This record asks which of 14 films with (11-20) faces that contain arsenic has a minimum direct gap of 1.58 eV, to within 0.06 eV. The minimum direct gap is calculated for one candidate at a time with PBE in VASP 6.6.1. Earlier calculations give the following values of mean nearest-neighbour distance for the candidates:

\begin{tabular}{lrrr}
\hline
candidate & crystal structure & film & mean nearest-neighbour distance (Å) \\
\hline
Al3In2As3P2(11-20) & R3m & 4.1 Å & 2.4143 \\
AlGaSbAs(11-20) & R3m & 10.6 Å & 2.5250 \\
AlGa2InAs4(11-20) & R3m & 8.3 Å & 2.4923 \\
RbAsF6(11-20) & R-3 & 11.7 Å & 1.9307 \\
In5As3P2(11-20) & R3m & 4.3 Å & 2.5637 \\
Al2Ga3As4P(11-20) & R3m & 4.0 Å & 2.3914 \\
In3As2P(11-20) & P3m1 & 8.6 Å & 2.6085 \\
AlGa2AsP2(11-20) & P3m1 & 4.0 Å & 2.3316 \\
GaIn2As3(11-20) & P3m1 & 8.6 Å & 2.5677 \\
AlIn4As3P2(11-20) & R3m & 8.5 Å & 2.5433 \\
Al5Ga5Sb4As6(11-20) & – & 10 Å, Sb at the surface & 2.4918 \\
Ga2InSb2As(11-20) & P3m1 & 6.6 Å & 2.6218 \\
In5Sb2As2P(11-20) & R3m & 6.7 Å & 2.6985 \\
MgSnAs2(11-20) & – & 9 Å, As at the surface & 2.5815 \\
\hline
\end{tabular}

Earlier work on films with (11-20) faces that contain arsenic suggests that their mean nearest-neighbour distances and minimum direct gaps mostly move in opposite directions, a larger mean nearest-neighbour distance going with a smaller minimum direct gap. That guided the selection here.

1. First candidate: MgSnAs2(11-20), 0.56 eV.
2. The value is below the target, so Al3In2As3P2(11-20) is chosen for its smaller mean nearest-neighbour distance of 2.4143 Å. Its result is 1.99 eV.
3. Draw a straight line through the last two results. It reaches the target near a mean nearest-neighbour distance of 2.4622 Å. The closest remaining candidate is Al5Ga5Sb4As6(11-20) (2.4918 Å), and it gives 0.58 eV.

The search ended without a match. On the results gathered and the rule that guided the search, the wanted crystal should have a mean nearest-neighbour distance between 2.4143 Å and 2.4918 Å, but none of the untried candidates falls in that range. The closest result was that of Al3In2As3P2(11-20), at 1.99 eV.